## Reaching a target minimum optical phonon frequency in VPt (Pmma) by varying the strain along [010] under uniaxial stress

The task is to find the strain along [010] under uniaxial stress that brings the minimum optical phonon frequency of VPt (Pmma) to 73 cm⁻¹, within 1 cm⁻¹. Each run is an r2SCAN calculation in the unnamed plane-wave code. Only the settings -1.6, -0.8, 0, +0.8 and +1.6 % are open to us.

First run: at 0 %, the result is 78 cm⁻¹. The value lies above the target. One point does not fix the direction. So we try -1.6 % next, which gives 86 cm⁻¹. Draw a straight line through the last two results. It meets the target near +1.00 %. We run the nearest setting, +0.8 %, and get 73 cm⁻¹. This falls within the tolerance. No further runs are needed.